A search among crystals of four elements for a prescribed minimum direct gap

Which of 13 crystals of four elements has a minimum direct gap of 2.0 eV, within 0.1 eV? The candidates are calculated one by one with HSE06+D3(BJ) in the unnamed code. All values refer to crystal structures that had been relaxed with PBEsol in an earlier step. The following table gives the mean atomic mass of every candidate, which is known in advance.

| candidate | structure | mean atomic mass (u) |
|---|---|---|
| Sr2MgB2Se6 | C2/m | 63.2 |
| Ga5SbAs2P2 | Imm2 | 68.2 |
| SiGeSnN4 | P2_1/m | 39.4 |
| Ba8As4H2O | I4/mmm | 94.4 |
| Sr2TiSnO6 | Fm-3m | 43.8 |
| RbKAl2Br8 | Cmmm | 68.1 |
| Al2GaIn2P5 | R3m | 50.8 |
| MgZnH3F | Amm2 | 18.6 |
| AlGa2SbP2 | Imm2 | 58.4 |
| MgHgH3F | Amm2 | 41.2 |
| MgCdH3F | Amm2 | 26.5 |
| Mg2CdHg3O6 | R3 | 71.6 |
| Y2ScGaN4 | R3m | 43.6 |

For crystals of four elements, earlier results indicate that the minimum direct gap is mostly smaller where the mean atomic mass is higher. The choice of the next candidate follows this.

Starting with SiGeSnN4, the calculation gives a minimum direct gap of 3.2 eV.

As the value exceeds the target, the next candidate is chosen with a higher mean atomic mass. This is Sr2MgB2Se6 (63.2 u), which yields 2.0 eV.

This identifies the crystal sought, after two runs.